We searched for the pressure at which the lattice parameter a of Sr3HfTi2O9 (P4/mmm) equals 3.917 Å to within 0.005 Å. All runs used SevenNet-0 as implemented in SevenNet 0.13.0. Calculations are available only at 0, 4, 8, 12 and 16 GPa.

At 0 GPa, the first calculation gave 4.027 Å. So far the result is too high. It is known that pressure usually shortens the lattice parameters. The search therefore moves to 4 GPa. There the value is 3.996 Å. A linear estimate from the last two runs places the target near 14.2 GPa. We used the nearest available setting, 16 GPa, and obtained 3.920 Å. This meets the tolerance. In total, the search required three runs.